Target: a maximum atomic spin moment of 6.69 μB, within 0.20 μB, among 9 crystals that contain gallium. Each candidate is calculated separately with PBE+U in VASP.

Earlier calculations give the following values of the volume per atom for the candidates.

| candidate | volume per atom (Å³) |
|---|---|
| VMn3Ga2O8 (C2/m) | 11.45 |
| GaCoF5 (Cmcm) | 12.96 |
| Eu2Ga3Ni (P6_3/mmc) | 20.73 |
| Li3Mn2GaO6 (C2/m) | 9.54 |
| KGaCoF6 (Imma) | 15.58 |
| Mn2Ga2O5 (Ima2) | 11.40 |
| GdAlGa6In3 (R-3c) | 22.95 |
| Gd3GaRu2 (Fd-3m) | 21.66 |
| Eu3Ga4Si6 (P-3m1) | 22.16 |

Earlier results for crystals that contain gallium show that those with a larger volume per atom mostly have a larger maximum atomic spin moment. This guides the choice of candidates.

The first candidate is Mn2Ga2O5. Its maximum atomic spin moment comes out as 4.60 μB.

Too low. Moving to a larger volume per atom, KGaCoF6 (15.58 Å³) is calculated next and gives 2.79 μB.

Contrary to the rule, KGaCoF6 lies further from the target than the previous candidate, so the volume per atom does not determine the result alone. Since the result falls short of the target, the search turns to GdAlGa6In3, whose volume per atom is larger, at 22.95 Å³. Its result is 6.95 μB.

Linear estimate from the last two points: target at a volume per atom of about 22.49 Å³. Closest remaining candidate: Eu3Ga4Si6, at 22.16 Å³. Result: 6.71 μB.

This meets the target within the tolerance, and the search among the crystals ends here.